# Search over biaxial strain in the (0001) plane for a target band gap in NaLiNb2O6 (R3)

We want to know the biaxial strain in the (0001) plane at which NaLiNb2O6 (R3) has a band gap of 5.116 eV, to within 0.005 eV. The runs below were done with HSE06@PBE in GPAW 26.7.0. Before these calculations, all structures had been relaxed with PBEsol. Calculations are available only at the following settings: -3.6, -2.4, -1.2 and 0 %.

The first run, at 0 %, gives 5.068 eV.

With the first run at the edge of the range and its value too low, there is just one direction left. We continue with -2.4 % and obtain 5.151 eV.

The last two runs, joined by a straight line, point to about -1.4 %. The nearest available setting is -1.2 %. It gives 5.114 eV.

This is within the tolerance, so the search stops here.